Which of 10 crystals of space group P2/m has a mean nearest-neighbour distance of 2.7061 Å, within 0.0200 Å? To find out, we calculate the mean nearest-neighbour distance of one candidate after another with LDA in SIESTA.

The mean atomic mass of each candidate is already known and is listed in the following table.

| candidate | mean atomic mass (u) |
|---|---|
| PtWS4 | 84.5 |
| MgSnPb4Se4S2 | 112.7 |
| MnGaSe2Cl | 63.6 |
| PtReS4 | 84.9 |
| TiPtTe4 | 125.6 |
| TiPtSe4 | 93.1 |
| SnPbPCl | 98.1 |
| TiPtS4 | 61.9 |
| CuAu3Sn4 | 141.2 |
| Cd8Se5S3 | 86.9 |

Since earlier results for crystals of space group P2/m show that a higher mean atomic mass mostly goes with a larger mean nearest-neighbour distance, the mean atomic mass serves as a guide in this search.

1. Starting with PtReS4, we obtain a mean nearest-neighbour distance of 2.3615 Å.
2. The result lies below the target. We therefore move to a higher mean atomic mass and calculate CuAu3Sn4 (141.2 u), which yields 2.7037 Å.

It matches the target of 2.7061 Å within the tolerance, and the search stops after two runs.